**Thickness of a film with (10-10) faces as a control on the band gap of ZnO (wurtzite)**

For ZnO (wurtzite), the question is which thickness of a film with (10-10) faces yields a band gap of 1.314 eV within 0.030 eV. Calculations with PBEsol, carried out in GPAW with local orbitals, provide the answer. Calculations are available only at the following settings: 5.6, 8.4, 11.2 and 14 Å.

Starting at 8.4 Å, the result is 1.018 eV.
The value lies below the target. Since one run alone cannot show the direction, we try 5.6 Å next and obtain 1.320 eV.
With the result now inside the tolerance, the search ends. It required two runs in all.